**Screening bismuth-doped crystals for a given change in volume per atom**

Which of 17 bismuth-doped crystals has a change in volume per atom of 9.3 %, within 0.2 %? We answer this by calculating the change in volume per atom of one candidate after another with MACE-MPA-0 in MACE 0.3.16.

Earlier calculations provide the distance to the site's neighbours of each candidate, listed as follows.

```
candidate  crystal structure                                                                 defect  mean distance to neighbours (Å)
SiSn                     R3m                                             Bi-doped, cell of 32 atoms                             2.89
Cd5Te3Se2                R3m                                             Bi-doped, cell of 30 atoms                             2.86
TiMn2SnO6                 R3                                             Bi-doped, cell of 40 atoms                             2.33
HfN                rock salt                                             Bi-doped, cell of 32 atoms                             2.41
HgS                   P6_3mc  Bi-doped, +0.75% biaxial strain in the (0001) plane, cell of 32 atoms                             2.85
VSiC2                   P3m1                                             Bi-doped, cell of 48 atoms                             2.27
PtSn               NiAs type                                             Bi-doped, cell of 32 atoms                             2.85
KSbSe2                  P2/c                                             Bi-doped, cell of 32 atoms                             2.92
ZrHf3O8                I-42m                                             Bi-doped, cell of 24 atoms                             2.31
SnGeSiC                  R3m                                             Bi-doped, cell of 28 atoms                             2.45
Pb7Se2S5                 P-1                                             Bi-doped, cell of 28 atoms                             2.92
MgTe                  Cmc2_1  Bi-doped, +1.5% biaxial strain in the (10-10) plane, cell of 32 atoms                             2.82
InCdSbTe                 R3m                                             Bi-doped, cell of 28 atoms                             2.92
Mg2Zr3O8              P6_3mc                                             Bi-doped, cell of 26 atoms                             2.29
TiSiC2                  P3m1                                             Bi-doped, cell of 36 atoms                             2.25
Ga2TeS2               I4_1md                                             Bi-doped, cell of 40 atoms                             2.75
KAs4ClO6              P6/mmm                                             Bi-doped, cell of 36 atoms                             2.20
```

Earlier results for bismuth-doped crystals show that those with a larger distance to the site's neighbours mostly have a smaller change in volume per atom. This guides the choice of candidates.

For Bi-doped InCdSbTe, the first candidate, the change in volume per atom comes out as 0.6 %. Being below the target, the result calls for a smaller distance to the site's neighbours. The next candidate, Bi-doped KAs4ClO6 at 2.20 Å, gives 9.2 %. This crystal meets the target, and no further candidates are examined.